# Tuning the static permittivity of Si3GeO8 (Cmmm) by biaxial strain in the (001) plane

We looked for the biaxial strain in the (001) plane at which the static permittivity of Si3GeO8 (Cmmm) comes to 11.9, allowing a tolerance of 0.1. Each run used PBEsol in VASP 6.6.1. Calculations are available only at the following settings: -0.5, 0, +0.5 and +1 %.

Starting from 0 %, the first result is 11.5. Too low so far, and one point is not enough to choose a direction. The second run, at -0.5 %, gives 11.2. From the last two runs, a linear estimate places the target at about +0.67 %. At +0.5 %, the closest available setting, the result is 11.9. This is within the tolerance of the target, so the search stops here after three runs.